The question was which of these 11 crystals of the CsCl type reaches a volume per atom of 13.5 Å³, give or take 0.7 Å³. I worked through them one by one with PBE+D3(BJ) in VASP.

The table below gives the mean atomic mass of each candidate, known before the search.

| candidate | mean atomic mass (u) |
|---|---|
| TiRu | 74 |
| TiAl | 37 |
| TlI | 166 |
| AlRu | 64 |
| ZnAu | 131 |
| PbS | 120 |
| CuO | 40 |
| AlNi | 43 |
| LiAg | 57 |
| TiPd | 77 |
| LaMg | 82 |

From what we already know about crystals of the CsCl type, a larger volume per atom usually comes with a higher mean atomic mass. That guided the next pick. I started with PbS, whose volume per atom came out at 23.2 Å³. The result exceeded the target, and a candidate with a lower mean atomic mass was chosen, TiRu at 74 u. This gave 14.1 Å³. So this is the crystal I was looking for, and I stopped after two runs.